**Finding the biaxial strain in the (001) plane at which RbLiTa2O6 (Amm2) reached the band gap we wanted**

We used VASP with mBJ to work out which biaxial strain in the (001) plane gave RbLiTa2O6 (Amm2) a band gap of 3.85 eV, allowing 0.01 eV either way. The structures we used had already been relaxed with PBE, a different method from the one used here. Only the settings -3, -2, -1 and 0 % are admissible for the calculations.

The first run, at 0 %, gave 3.77 eV.

That first run, at the outermost setting, gave a value that was too low. Nothing lay past it, so we went the other way to -2 %, and the result was 3.85 eV.

This result was close enough to the target of 3.85 eV, and the search ended after two runs.